This section determines the biaxial strain in the (0001) plane for which GeBiSbTe4 (R3m) has a mean nearest-neighbour distance of 3.009 Å, with a tolerance of 0.002 Å. The calculations were done with VASP 6.6.1 at the PBEsol level. Calculations are available only at the following settings: -2, -1, 0, +1 and +2 %.

The search starts at 0 %, with a result of 2.991 Å. So far the value is too low. It is known that stretching a crystal usually moves its atoms apart. The next setting is therefore +1 %, which gives 3.001 Å.

The linear estimate is +1.8 %. The next run is therefore at +2 %, and it gives 3.010 Å. The result is within the tolerance, so no further runs are needed. Total: three runs.

A complete list of the runs, in order of execution, follows.

| strain (%) | mean nearest-neighbour distance (Å) |
|---|---|
| 0 | 2.991 |
| 1 | 3.001 |
| 2 | 3.010 |